Search over pressure for a target Debye temperature in SrF2 (fluorite)

The task is to find the pressure at which the Debye temperature of SrF2 (fluorite) reaches 385.25 K, within 0.90 K, using PBEsol calculations in Quantum ESPRESSO 7.5. Runs are possible at 0, 3, 6 and 12 GPa only, so the answer has to be one of these settings.

At 0 GPa, the first run yields 372.26 K.

Starting at the edge of the range produced a result that was too low. The search therefore continues on the one remaining side with 6 GPa, for which the calculation gives 385.01 K.

This is within the tolerance, and the search ends after two runs.